Which of 10 crystals of three elements has a mean nearest-neighbour distance of 2.5861 Å, within 0.0300 Å? We calculate the mean nearest-neighbour distance for one candidate at a time, with CHGNet 0.3.0 in the chgnet package. The mean atomic mass needs no new calculation. The table shows it for each candidate.

| candidate | mean atomic mass (u) |
|---|---|
| LuBiO4 (I4_1/a) | 74.66 |
| SrZn2O3 (Cmmm) | 44.40 |
| Al3InP4 (Amm2) | 39.96 |
| KInPd (half-Heusler) | 86.78 |
| LaNiCu4 (Cmmm) | 75.30 |
| NbPS (Immm) | 51.98 |
| NaScO2 (R-3m) | 24.99 |
| ZrHfMo4 (F-43m) | 108.92 |
| LaLuO3 (P3m1) | 72.38 |
| TiSi3O8 (C2/m) | 21.68 |

The choice follows a trend from earlier results for crystals of three elements: a higher mean atomic mass mostly comes with a larger mean nearest-neighbour distance.

First we calculate LuBiO4. We get 2.1066 Å. We need a higher value, so we move to a higher mean atomic mass. ZrHfMo4 has 108.92 u and gives 2.8306 Å. We need a lower value, so we move to a lower mean atomic mass. KInPd has 86.78 u and gives 3.0215 Å. KInPd breaks the rule of thumb. Its result moves away from the target. The mean atomic mass alone does not decide. We continue. We need a lower value, so we move to a lower mean atomic mass. LaNiCu4 has 75.30 u and gives 2.5729 Å. That matches the target of 2.5861 Å, and we stop here after four runs.